# Finding the thickness of a film with (10-10) faces at which Ni2Pd (CdI2 type) reaches a wanted surface energy

For Ni2Pd (CdI2 type), we ask which thickness of a film with (10-10) faces gives a surface energy of 1.78 J/m², with a tolerance of 0.01 J/m², and answer it with PBE runs in Quantum ESPRESSO 7.5. Runs can be performed at 4.6, 6.9, 9.1 and 11.4 Å, but not at any intermediate setting.

At 9.1 Å, the first result is 1.74 J/m². This is too low, and one run does not show which way to go, so we try 4.6 Å, which gives 1.82 J/m².

The target lies between the results at 4.6 Å and 9.1 Å, so we try 6.9 Å in between, which gives 1.78 J/m². This is within the tolerance, so the search ends here after three runs.